The question was which of 12 crystals of two elements had an effective hole mass of 2.8 mₑ, within 0.1 mₑ. The effective hole mass was calculated for one candidate at a time with r2SCAN+rVV10 in VASP. Values of minimum direct gap from earlier calculations were available for all candidates and are given below.

```
candidate             minimum direct gap (eV)
HgCl (I4/mmm)                           3.266
BeCl2 (Ibam)                            7.208
Mg2Ge (antifluorite)                    1.703
CeO2 (fluorite)                         2.282
SiS2 (Ibam)                             3.446
Si11Ge3 (Imm2)                          0.628
Si11Sn (C2)                             0.782
GaAs (zinc blende)                      1.000
MgTe (wurtzite)                         3.147
As3N5 (Imm2)                            2.063
Si3N4 (P6_3/m)                          5.171
AlSb (zinc blende)                      2.055
```

The search was guided by a trend seen earlier for crystals of two elements: where the minimum direct gap was larger, the effective hole mass was mostly larger as well. Si11Sn was calculated first. Its effective hole mass was 0.2 mₑ. Too low. The search moved to a larger minimum direct gap and chose BeCl2, at 7.208 eV, which gave 2.8 mₑ. This was the crystal sought, and the search ended after two runs.